## Searching crystals with the fcc structure for a target product of resistivity and mean free path

Which of 13 crystals with the fcc structure has a product of resistivity and mean free path of 5.622 ×10⁻¹⁶ Ω m², within 0.300 ×10⁻¹⁶ Ω m²? We calculated the product of resistivity and mean free path with PBE in VASP 6.6.1, one candidate at a time.

For each candidate, the volume per atom is known from earlier calculations, as shown in the following table.

| candidate | volume per atom (Å³) |
|---|---|
| Cu | 11.98 |
| Re | 14.98 |
| Tc | 14.47 |
| Fe | 10.52 |
| Ag | 17.83 |
| Rh | 14.03 |
| Co | 10.89 |
| Y | 32.32 |
| La | 36.80 |
| Li | 20.13 |
| Ba | 64.31 |
| Ni | 10.90 |
| Au | 17.95 |

Among crystals with the fcc structure, a larger volume per atom mostly goes with a larger product of resistivity and mean free path, according to earlier results. This trend guided the search.

The first candidate is Rh. Its product of resistivity and mean free path is 3.275 ×10⁻¹⁶ Ω m². The value is too low. The next candidate, Li, has a larger volume per atom of 20.13 Å³ and gives 9.393 ×10⁻¹⁶ Ω m². A straight line through the last two results points to a volume per atom near 16.37 Å³. The nearest candidate left is Re (14.98 Å³), and it gives 4.563 ×10⁻¹⁶ Ω m². To raise the result, we chose Ag, whose volume per atom is larger (17.83 Å³). This gives 8.669 ×10⁻¹⁶ Ω m². The search ends here with no result. The volume per atom sought lies between 14.98 Å³ and 17.83 Å³, as follows from the computed values and the search rule. None of the uncomputed candidates falls in this window. The closest result remains that of Re, at 4.563 ×10⁻¹⁶ Ω m², against a target of 5.622 ×10⁻¹⁶ Ω m².